For Al2Ga2SiO8 (C2/m), I'm looking for the biaxial strain in the (001) plane that gives an in-plane stress of -3.91 GPa ± 0.50 GPa, using PBE in VASP 6.6.1. The runs are limited to the following settings: -1.6, -0.8, +0.8 and +1.6 %.

Run 1 at +1.6 % comes out at 5.41 GPa.

The value so far is too high. Since more stretching needs more tensile stress, the next run goes to -0.8 %, which gives -2.75 GPa.

That moved toward the target but fell short. The next run, at -1.6 %, gives -5.48 GPa.

This search ends without a match. The target, -3.91 GPa, falls between the results for the neighbouring settings -1.6 % and -0.8 %, and neither is close enough. -0.8 % comes nearest, with -2.75 GPa. A linear estimate puts the target at roughly -1.14 %.